**The formation energy of crystals of space group Pm that contain sulfur: finding a match to a target**

One at a time, 15 crystals of space group Pm that contain sulfur are calculated with PET-MAD-S 1.6+D3(BJ) in UPET until one has a formation energy of -0.9499 eV/atom, within 0.0200 eV/atom. Earlier calculations supply the following values of volume per atom:

```
candidate    volume per atom (Å³)
Al8Te3Se3S2                26.576
In8Te3Se3S2                30.766
PtSnSe2S2                  22.155
Mo4Se3S5                   18.923
Sb4Te2SeS3                 27.889
Mo4Te2Se3S3                20.689
Cd3HgS4                    25.191
Sn2Se3S                    25.286
Bi4S4Br3Cl                 27.076
Ga8Te3Se3S2                25.906
BaSr7Zn4S12                23.570
ZnHg3SeS3                  24.790
Zn4Se3S                    21.591
Bi3SbTe3S3                 29.707
In4TeS3                    25.829
```

In earlier results for crystals of space group Pm that contain sulfur, volume per atom and formation energy mostly rise together, a larger volume per atom coming with a higher formation energy. The next candidate is chosen accordingly.

The first candidate is Sn2Se3S, with a formation energy of -0.4703 eV/atom. The value is too high, so Zn4Se3S is tried next for its smaller volume per atom of 21.591 Å³. It gives -0.8965 eV/atom. By a straight line through the last two points, the target lies at a volume per atom near 21.128 Å³. The closest candidate left, Mo4Te2Se3S3 at 20.689 Å³, yields -0.7329 eV/atom. Against the rule of thumb, Mo4Te2Se3S3 moved the result away from the target. The volume per atom alone does not decide, and the search continues. Since that's too high, we look for a smaller volume per atom. For Mo4Se3S5 the volume per atom is 18.923 Å³, and the result is -0.9441 eV/atom. That meets the target of -0.9499 eV/atom, and the search stops after four runs.